Suppose we need a crystal with a density of 4.88 g/cm³, within 0.10 g/cm³, from a set of 8 crystals of four elements. Calculations with PBEsol in VASP 6.6.1 are done for one candidate after another.

The candidates and their known mean atomic mass are these:

```
candidate,structure,mean atomic mass (u)
Sc3TiAl2O9,P4/mmm,25
Sn2Pb6Te5Se3,Amm2,147
CdPb2Te2S,P-3m1,136
ZrHfMo4O16,C2/m,41
AlGaIn4Sb6,Cm,107
Al2Ga5Bi3As4,R3m,95
HfSi2GeO8,I-4,36
LiMn3Zn2O8,R3m,31
```

In earlier results for crystals of four elements, the mean atomic mass and the density mostly rise together, those with a higher mean atomic mass having a higher density. We follow this trend in choosing. The search opens with Sn2Pb6Te5Se3, whose density is 7.90 g/cm³. Being above the target, this points to a lower mean atomic mass, so we try HfSi2GeO8 at 36 u. It yields 6.49 g/cm³. Since the result is too high, we move to Sc3TiAl2O9, whose mean atomic mass of 25 u is lower. Its result is 4.19 g/cm³. A straight line through the last two results puts the target at a mean atomic mass of about 28 u. Of the remaining candidates, LiMn3Zn2O8 comes nearest with 31 u, and it gives 5.17 g/cm³. A search of this kind can end without a result, and this one did. The rule that steered the search, together with the values already obtained, places the wanted mean atomic mass between 25 u and 31 u. None of the remaining candidates lies in that interval, and the closest result, 5.17 g/cm³, belonged to LiMn3Zn2O8.